Identifying a crystal with a specified minimum direct gap among crystals that contain caesium

The task is to identify, among 9 crystals that contain caesium, one with a minimum direct gap of 6.549 eV within 0.200 eV. Calculations with PBE+U in SIESTA 5.4.2 are carried out for one candidate at a time. For each candidate, the volume per atom has been determined in earlier calculations. These values are as follows.

```json
[
  {"candidate": "Cs2CuBiF6", "structure": "P4/mmm", "volume per atom (Å³)": 21.159},
  {"candidate": "CsCaF3", "structure": "cubic perovskite", "volume per atom (Å³)": 18.812},
  {"candidate": "CsCdF3", "structure": "cubic perovskite", "volume per atom (Å³)": 18.416},
  {"candidate": "Cs2BaV4O12", "structure": "P4/mmm", "volume per atom (Å³)": 20.354},
  {"candidate": "Cs2CuSbF6", "structure": "P4/mmm", "volume per atom (Å³)": 20.568},
  {"candidate": "Cs2CaV4O12", "structure": "P4/mmm", "volume per atom (Å³)": 18.332},
  {"candidate": "CsMgF3", "structure": "cubic perovskite", "volume per atom (Å³)": 15.236},
  {"candidate": "Cs2SrV4O12", "structure": "P4/mmm", "volume per atom (Å³)": 19.251},
  {"candidate": "Cs2NaBiF6", "structure": "Fm-3m", "volume per atom (Å³)": 19.788}
]
```

The choice among the candidates draws on earlier results for crystals that contain caesium, in which those with a larger volume per atom mostly have a smaller minimum direct gap.

The first candidate is Cs2CuSbF6, whose minimum direct gap comes out as 0.330 eV. As the value is too low, the search moved to a smaller volume per atom, taking CsMgF3 (15.236 Å³). The outcome was 6.688 eV. This crystal meets the requirement, and the search is accordingly closed.